# Search among crystals that contain gallium for a chosen minimum direct gap

WC calculations in FLEUR MaX-R8.1 are used to find, among 12 crystals that contain gallium, one with a minimum direct gap of 0.637 eV. A result within 0.080 eV counts as a match. Candidates are calculated one by one. Before these calculations, each structure had been relaxed with r2SCAN. The mean atomic mass is available for all candidates before the search. The list follows.

| candidate | structure | mean atomic mass (u) |
|---|---|---|
| ScGaIn2O6 | P-6m2 | 44.03 |
| YSc2GaN4 | R-3m | 38.07 |
| ZnGa2S4 | I-4 | 47.58 |
| GaInP2 | P3m1 | 61.62 |
| Ga3Fe | P4_2/mnm | 66.25 |
| Sr2GaSbO6 | Fm-3m | 46.27 |
| GaAs | wurtzite | 72.32 |
| AlGa2Sb3 | P3m1 | 88.62 |
| YAlGa2N4 | I-4 | 38.92 |
| GaP | wurtzite | 50.35 |
| NaGaSe2 | R-3m | 62.66 |
| GaIn3N4 | R-3m | 58.78 |

Earlier results for crystals that contain gallium show that a higher mean atomic mass mostly goes with a smaller minimum direct gap. This guides the choice of candidates.

The first candidate is GaAs. Its minimum direct gap comes out at 0.346 eV. The value falls short. Moving to a lower mean atomic mass, the next candidate is Ga3Fe (66.25 u). It gives 0.654 eV. The search ends with this crystal, after two runs. Its result is within the tolerance.